This memo sets out a search for the pressure giving CaC2 (I4/mmm) a change in volume per atom of −8.332 % within 0.400 %, using PBEsol calculations in VASP 6.6.1. Runs are limited to 2, 4, 6 and 8 GPa, and no intermediate settings are available.

We began at 2 GPa, which gives −3.136 %. Because the first setting was at the edge of the range and its value was too high, the remaining settings all lie in one direction. 6 GPa follows and returns −8.145 %. That is close enough to the target, and the search stops at this point.